# Finding the strain along [010] under uniaxial stress at which ZrTaWSi6 (P2) reaches a target density

At which strain along [010] under uniaxial stress does the density of ZrTaWSi6 (P2) come to 7.93 g/cm³, within 0.01 g/cm³? This was determined from PBEsol calculations in VASP. Only the settings -1.5, -0.75, 0, +0.75 and +1.5 % are accessible in the present set of runs.

Starting from +0.75 %, we obtain 7.89 g/cm³. At this stage the result was too low. It is known that stretching a crystal usually lowers its density, so -0.75 % was chosen next, giving 7.97 g/cm³. A straight line through the last two runs reaches the target at about 0.00 %. The nearest available setting, 0 %, gives 7.93 g/cm³. This lies within the tolerance, and the search for 7.93 g/cm³ ended after three runs.